Finding the biaxial strain in its plane that gives WS2 (single layer) a target electron affinity

Which biaxial strain in its plane brings the electron affinity of WS2 (single layer) to 3.897 eV within 0.020 eV? HSE06@PBE runs in GPAW 26.7.0 decide it. The input structures are r2SCAN relaxed structures. The settings are limited to -0.8, 0, +0.8 and +1.6 %.

Run 1, at 0 %, gives 3.596 eV. The value is below target. One run does not show which way to go, so -0.8 % is tried next, giving 3.436 eV. By a linear estimate the target lies at about +1.50 %. Next run at +1.6 %, the nearest setting: 3.900 eV. This is within tolerance, and the search ends after three runs.